This entry searches 15 crystals that contain cadmium for a minimum direct gap of 2.10 eV within 0.10 eV. Each candidate is calculated in turn with r2SCAN in GPAW. The crystal structures were relaxed beforehand with PBEsol.

Each candidate with its known mean atomic mass:

| candidate | structure | mean atomic mass (u) |
|---|---|---|
| SrCd2As2 | P-3m1 | 92.46 |
| MgCd2Te2Se | P3m1 | 97.22 |
| Cd5HgTe4Se2 | P3m1 | 119.25 |
| ZnCdTe2 | I-42d | 108.25 |
| MgCdS2 | P4/mmm | 50.21 |
| CdS | P6_3mc | 72.23 |
| MgZn2Cd2HgO6 | Cm | 56.37 |
| HgCdSe2 | P3m1 | 117.74 |
| Zn3CdSeS3 | R3m | 60.46 |
| Zn2CdHgSe4 | P3m1 | 94.96 |
| MgCd3Se2S2 | P3m1 | 72.95 |
| CaCdC2O6 | R-3 | 27.25 |
| Mg2ZnCdO4 | P4/mmm | 36.30 |
| Cd4HgS5 | I-4 | 81.05 |
| TiCdSb2S6 | R3 | 59.62 |

The candidates are crystals that contain cadmium. Earlier results for crystals that contain cadmium indicate that a higher mean atomic mass mostly comes with a smaller minimum direct gap, and this guides which candidate is tried.

Starting with TiCdSb2S6, the calculated minimum direct gap is 1.06 eV. The next candidate, Mg2ZnCdO4, has a lower mean atomic mass of 36.30 u and gives 3.03 eV. A linear estimate through the last two points gives a mean atomic mass of about 47.31 u, so MgCdS2, at 50.21 u, is next. It yields 2.11 eV. The value lies within the tolerance, so this crystal is the answer to the search.